### Finding a target mean nearest-neighbour distance for Sc3AlN4 (I4/mmm) by varying the biaxial strain in the (001) plane

Using r2SCAN in VASP, we calculate the mean nearest-neighbour distance of Sc3AlN4 (I4/mmm) at several settings of the biaxial strain in the (001) plane, looking for the one that gives 2.1467 Å within 0.0007 Å. Runs are available at -0.5, 0, +0.5 and +1 % and at no other settings.

Our starting point is 0 %, which gives 2.1513 Å.

That is too high. With one run we cannot yet tell which way to go, so we try +1 % next and get 2.1421 Å.

A straight line through the last two runs reaches the target at about +0.50 %. The nearest available setting is +0.5 %, which gives 2.1467 Å.

This lies within the tolerance, so we are done.

To close this part, the following table gathers all the runs in the order they were carried out.

| strain (%) | mean nearest-neighbour distance (Å) |
|---|---|
| 0 | 2.1513 |
| 1 | 2.1421 |
| 0.5 | 2.1467 |